We now ask at which share of V replaced by Ti the lattice parameter c of VMnB (Fmmm) reaches 7.4162 Å, to within 0.0200 Å, and we answer this with calculations using PBEsol in the unnamed plane-wave code. The calculations, however, can be carried out only at 0, 25, 50, 75 and 100 %, so any answer has to come from among these settings.

Our first run is made at 100 % and returns 7.7043 Å. A value that is too high at an end of the range tells us which way to go, since settings exist on one side only. The next step is 50 %, and this run gives 7.5101 Å. The straight line through the two most recent runs crosses the target at about 26 %. Taking the closest available setting, 25 %, we find 7.4154 Å. This meets the target of 7.4162 Å within the tolerance, which brings the search to an end.